Among 8 crystals of space group Cmmm that contain ruthenium, we look for one with a Fermi velocity of 3.378 ×10⁵ m/s, within 0.040 ×10⁵ m/s, calculating each candidate separately with PBE in VASP 6.6.1.

Earlier calculations give the volume per atom for every candidate, as shown in the table.

\begin{tabular}{lr}
\hline
candidate & volume per atom (Å³) \\
\hline
FeRu & 13.21 \\
RuOs & 14.61 \\
Co3Ru & 11.71 \\
NiRu & 12.76 \\
NiPtRu2 & 13.65 \\
CoNi2Ru & 11.79 \\
MnRu & 13.54 \\
CoRu & 12.92 \\
\hline
\end{tabular}

Earlier results indicate that, for crystals of space group Cmmm that contain ruthenium, the Fermi velocity is mostly higher where the volume per atom is larger. The choice of candidates follows this pattern. The search begins with MnRu. Its Fermi velocity is 3.440 ×10⁵ m/s. This is too high, so a crystal with a smaller volume per atom is tried next: FeRu, whose volume per atom is 13.21 Å³. It gives 3.674 ×10⁵ m/s. Against expectation, FeRu gives a value further from the target, so the volume per atom is only part of the picture. The search continues. To bring the value down, the search moves to a smaller volume per atom. With 12.76 Å³, NiRu is chosen, and it gives 2.773 ×10⁵ m/s. A linear estimate from the last two results places the target near a volume per atom of 13.06 Å³. The closest remaining candidate is CoRu (12.92 Å³), which yields 3.390 ×10⁵ m/s. The result is close enough to 3.378 ×10⁵ m/s, so this crystal is the one the search was looking for.